Finding a crystal with a chosen surface energy among films that contain titanium

This search goes through 9 films that contain titanium to find one with a surface energy of 0.90 J/m² within 0.04 J/m². The calculations use CHGNet 0.3.0 in the chgnet package, one crystal at a time. The table below gives the mean nearest-neighbour distance of the candidates, as obtained in earlier calculations.

<table>
<tr><th>candidate</th><th>crystal structure</th><th>film</th><th>mean nearest-neighbour distance (Å)</th></tr>
<tr><td>TiIrO4(100)</td><td>Cmmm</td><td>12.8 Å</td><td>1.957</td></tr>
<tr><td>Ti4O5(100)</td><td>I4/m</td><td>6.6 Å</td><td>1.972</td></tr>
<tr><td>Li2TiCoO4(010)</td><td>C2/m</td><td>5.9 Å</td><td>1.923</td></tr>
<tr><td>TiNi(010)</td><td>P2_1/m</td><td>7.9 Å</td><td>2.488</td></tr>
<tr><td>TiNbO4(100)</td><td>I-4m2</td><td>3.9 Å</td><td>1.917</td></tr>
<tr><td>ZrTiO4(100)</td><td>I-4m2</td><td>7.8 Å</td><td>1.927</td></tr>
<tr><td>TiSi(001)</td><td>Pnma</td><td>5.0 Å</td><td>2.452</td></tr>
<tr><td>Ti2SnC(11-20)</td><td>P6_3/mmc</td><td>7.9 Å</td><td>2.283</td></tr>
<tr><td>TiN(001)</td><td>rock salt</td><td>10.6 Å</td><td>2.070</td></tr>
</table>

Since earlier results for films that contain titanium show that a larger mean nearest-neighbour distance mostly goes with a higher surface energy, the mean nearest-neighbour distance serves as a guide in this search.

For ZrTiO4(100), the first crystal calculated, the result is 0.53 J/m². That is below the target, so we choose Ti2SnC(11-20), whose mean nearest-neighbour distance of 2.283 Å is larger. It gives 1.41 J/m². Following a straight line through the last two results, the target should lie near a mean nearest-neighbour distance of 2.077 Å. The closest remaining candidate, TiN(001) at 2.070 Å, gives 0.79 J/m². The search was stopped after three runs. Its rule, together with the values obtained, points to a mean nearest-neighbour distance somewhere between 2.070 Å and 2.283 Å, and no untried candidate lies there. The closest result was the one for TiN(001), which gave 0.79 J/m².